This search covers 14 crystals that contain tin. The target is an elastic constant C33 of 208.9 GPa, within 10.0 GPa. We run r2SCAN in the unnamed plane-wave code for one candidate at a time.

For each candidate, the volume per atom is known from earlier work. Here are the values.

```
candidate             volume per atom (Å³)
MgSn2P2 (R-3m)                        22.4
CoNiSn2 (P4/mmm)                      15.3
InRuSn4 (I4/mcm)                      23.2
CuAg2Sn (I-4m2)                       17.3
GeSnO4 (I4_1/a)                       10.3
Sc2FeGe2Sn4 (I4/mmm)                  21.2
BaSrHfSnO6 (P4/nmm)                   14.0
SrCdSnH2 (P3m1)                       19.4
GeSnPb4 (P3m1)                        37.5
SrCaSn2O6 (P4/mmm)                    13.2
SnO2 (P4_2/mnm)                       12.1
KLaSn2O6 (P4/mmm)                     13.4
CuAgSn2 (P-3m1)                       20.9
SnO2 (I4_1/amd)                       13.6
```

We use a trend from earlier results. In crystals that contain tin, a larger volume per atom usually comes with a lower elastic constant C33.

The first candidate is InRuSn4. The calculation gives 127.7 GPa. This is too low. So we pick a crystal with a smaller volume per atom: SrCdSnH2, with 19.4 Å³. It gives 47.9 GPa. SrCdSnH2 gives a result further from the target. This contradicts the rule of thumb. Other things besides the volume per atom matter. We keep searching. To raise the value, a crystal with a smaller volume per atom is needed. GeSnO4, with 10.3 Å³, gives 208.7 GPa. This matches the target of 208.9 GPa. The search ends here.